# Reaching a target mean nearest-neighbour distance in TaNb3O8 (C2/m) by varying the pressure

At which pressure does the mean nearest-neighbour distance of TaNb3O8 (C2/m) come to 1.9967 Å, within 0.0020 Å? This is determined here by calculations with PBEsol, carried out in Quantum ESPRESSO. Only the settings 0, 5, 10 and 15 GPa were available for the runs.

At 0 GPa, the first calculation gives a value of 2.0106 Å. At this point the result is too high. It is known that pressure usually brings the atoms closer together. This points the search toward 5 GPa, where the value is 1.9954 Å. The value is close enough to the target, and the search ends after two runs.